The Young's modulus of crystals of three elements and the choice of a candidate

Among 10 crystals of three elements, a crystal is sought whose Young's modulus is 115.71 GPa, within 6.00 GPa. Each candidate is calculated in turn with PBE, using VASP 6.6.1. Values of mean nearest-neighbour distance from prior calculations are available for all candidates:

```
candidate     structure  mean nearest-neighbour distance (Å)
Al4AsP3            Amm2                               2.3950
BPC2             P222_1                               1.7112
MgZn3O4           Pm-3m                               2.1591
MnPtAs     half-Heusler                               2.6021
CdPbAs2           P-4m2                               2.7002
Y2MgTe4           P-6m2                               2.8831
Ga2CdS4             I-4                               2.3464
ScTaO4            I-4m2                               2.0063
NaLiTe           P4/nmm                               2.9309
Al2BiAs           P-4m2                               2.5888
```

For crystals of three elements, previous results indicate that the Young's modulus is mostly lower where the mean nearest-neighbour distance is larger. Candidates are chosen accordingly.

First, Y2MgTe4 is calculated, giving 13.55 GPa. Since the result is too low, MnPtAs is chosen next for its smaller mean nearest-neighbour distance of 2.6021 Å. The result is 51.26 GPa. By a linear estimate from the last two results, the target corresponds to a mean nearest-neighbour distance of about 2.1218 Å. The nearest remaining candidate is MgZn3O4, at 2.1591 Å. It gives 193.37 GPa. The last two results, joined by a straight line, point to a mean nearest-neighbour distance near 2.4012 Å. The closest remaining candidate, Al4AsP3 (2.3950 Å), gives 113.81 GPa. This crystal is the one sought, and the search ends here.